## Searching single layers for a target electron affinity

The task is to find, among 13 single layers, one with an electron affinity of 2.980 eV, to within 0.100 eV. Each candidate needs its own LDA calculation in GPAW 26.7.0. The structures come from an earlier relaxation with r2SCAN+D3(BJ), not with the method used here.

The following table shows, for each candidate, the band gap that earlier calculations report.

<table>
<tr><th>candidate</th><th>band gap (eV)</th></tr>
<tr><td>InBr3</td><td>2.9</td></tr>
<tr><td>As</td><td>0.8</td></tr>
<tr><td>SiH</td><td>2.2</td></tr>
<tr><td>ZrHf2Se4S2</td><td>0.7</td></tr>
<tr><td>AlTe</td><td>1.8</td></tr>
<tr><td>CaH2O2</td><td>4.5</td></tr>
<tr><td>SiS</td><td>0.2</td></tr>
<tr><td>ZrHfSn2S8</td><td>1.2</td></tr>
<tr><td>HgPbTe2</td><td>0.5</td></tr>
<tr><td>GeAs</td><td>1.4</td></tr>
<tr><td>Cu2WS4</td><td>1.6</td></tr>
<tr><td>GaS</td><td>2.4</td></tr>
<tr><td>Hf2SnS6</td><td>1.0</td></tr>
</table>

Past results for single layers guide the search. In these crystals a larger band gap mostly means a smaller electron affinity. You start with SiS, which gives 4.944 eV. That is too high, so the next candidate has a larger band gap: AlTe, with 1.8 eV. It gives 3.411 eV. A straight line through the last two results puts the target at a band gap of about 2.2 eV. Of the candidates left, SiH comes nearest with 2.2 eV, and it gives 2.916 eV. That matches the target of 2.980 eV, and the search ends after three runs.